The question for Al4Bi2O9 (Pbam) is at which biaxial strain in the (001) plane its minimum direct gap reaches 2.48 eV, within 0.01 eV. We answer it with PBE calculations in CP2K. Runs exist for -2, -1, 0, +1 and +2 % and for no other settings, so the question has to be answered on this grid.

We start at 0 % and obtain 2.53 eV. That is too high, and a single run does not show which way to move, so a second run follows at -2 %. It gives 2.42 eV. A linear estimate based on the last two runs places the target at roughly -0.9 %. At -1 %, the closest setting we can use, the result is 2.48 eV. This is within the tolerance of the target, so the search ends here.

For reference, the runs described in this section are gathered below, listed in the order in which they were performed.

```
strain (%),minimum direct gap (eV)
0,2.53
-2,2.42
-1,2.48
```